### Searching crystals that contain platinum for a target degree of spin polarisation near the Fermi level

Among 13 crystals that contain platinum, we look for a degree of spin polarisation near the Fermi level of 47.55 %, give or take 2.00 %. The candidates are calculated one after another using PBEsol in VASP. The table below lists the volume per atom for every candidate, taken from earlier calculations.

```
candidate    structure  volume per atom (Å³)
AlNi6Pt         P4/mmm                11.271
NiPt7             P2/m                14.542
Fe2PdPt         P4/mmm                13.264
TiCo3Pt3Mo       P-4m2                13.121
Al2CoPt           P2_1                13.214
Fe2Ni3Pt3         Pmm2                12.617
Al3CoAgPt         P4mm                13.841
GaFe2Pt          F-43m                12.846
MnCo2Pt5          Cmmm                13.766
Mn3PtRu2Sb3       P3m1                18.269
V3PtSi4             Pm                13.205
FeNi3PtIr3       P-4m2                12.520
Fe3Co4Pt          Cmmm                11.483
```

Earlier results give us a hint for crystals that contain platinum. Those whose volume per atom is larger mostly have a degree of spin polarisation near the Fermi level that is lower, so we pick candidates with that in mind.

First up is MnCo2Pt5. Its degree of spin polarisation near the Fermi level is 5.21 %. Since the result is below the target, we pick a crystal with a smaller volume per atom, namely Fe3Co4Pt (11.483 Å³). It gives 45.72 %. That meets the target of 47.55 %, and this crystal is the one we were after.